We look for the biaxial strain in the (110) plane at which PbTiO3 (P4mm) has an in-plane stress of 3.4 GPa. A result within 0.4 GPa of this counts as a match. All runs use LDA in CP2K 2026.2. The settings available to us are limited to -1.6, -0.8, +0.8 and +1.6 %, so the search has to stay within these values.

The first run, at +0.8 %, gives 1.8 GPa.

At this point the result is too low. Here a basic fact helps us: more stretching needs more tensile stress. Following it, we choose +1.6 % for the next run and obtain 3.4 GPa.

Because this is within the tolerance, the search is finished after two runs.